### Which of the crystals that contain scandium has the formation energy we want

The question is which of 11 crystals that contain scandium has a formation energy of −0.5082 eV/atom, within 0.0500 eV/atom. I calculated the formation energy for one candidate at a time, with PET-OMAD-S in UPET.

I looked up the volume per atom for each candidate in earlier calculations. The table below lists them.

| candidate | volume per atom (Å³) |
|---|---|
| ScCuTe2 (R-3m) | 23.197 |
| Sc3In2BN6 (P3m1) | 10.668 |
| ScGa4InN6 (Cm) | 12.450 |
| LuScIn2N4 (P2/m) | 12.259 |
| Sc6InSnB2 (Fm-3m) | 19.662 |
| ScHfGa2Mo2 (Amm2) | 17.081 |
| Sc2InN3 (I4/mmm) | 11.636 |
| Sc3Al2N5 (Immm) | 10.060 |
| Sc4GaN5 (I4/mmm) | 10.851 |
| Sc4AlInN6 (Cmmm) | 10.990 |
| ScZnAlPd (F-43m) | 15.676 |

The choice was guided by earlier results for crystals that contain scandium. In those, a larger volume per atom mostly came with a higher formation energy. The search began with Sc4GaN5. That gives −1.6848 eV/atom. This falls short. Sc6InSnB2 has a larger volume per atom, 19.662 Å³, so I tried it next. It gives −0.5365 eV/atom. That settles it, after two runs in total.